This entry searches 11 crystals of two elements for a volume per atom of 39.63 Å³ within 0.90 Å³, calculating one candidate at a time by PBE in VASP. The mean atomic mass of each candidate is already known and is listed below.

```
candidate	structure	mean atomic mass (u)
PbS5	F-43m	61.25
Ga2P	Pnnm	56.81
La2Pb	P-3m1	161.67
GdSn	CsCl type	137.98
Zr3O2	P-3m1	61.13
Ti2Si3	P4mm	36.00
Si5Ge	P-62m	35.51
Si7P	P-4m2	28.45
AlC	I4/mmm	19.50
Sn4P	Im-3m	101.16
PdGe	Fd-3m	89.53
```

Earlier results for crystals of two elements show that those with a higher mean atomic mass mostly have a larger volume per atom, and I use this to guide the choice. The first candidate is Si7P, and its volume per atom comes out as 17.71 Å³. The result stays under the target, so the next candidate should have a higher mean atomic mass. For GdSn, with 137.98 u, I get 27.97 Å³. Too low. I therefore pick La2Pb, whose mean atomic mass is higher at 161.67 u, and obtain 39.49 Å³. This crystal meets the target of 39.63 Å³, so the search ends here.